### Finding the strain along [110] under uniaxial stress that gives BaZr2PbO6 (P4/mmm) a chosen volume per atom

The task was to set the strain along [110] under uniaxial stress so that BaZr2PbO6 (P4/mmm) had a volume per atom of 14.23 Å³, within 0.01 Å³. Calculations with PET-OMAD-S in UPET answered it. We could run the calculations at -4.5, -3, -1.5 and 0 % and at no other settings.

The search began at 0 %, which gave 14.41 Å³.
The current value was too high. The next step followed from the fact that stretching a crystal usually gives it more volume. We chose -3 %. It gave 14.23 Å³.
This was within the tolerance. The search stopped.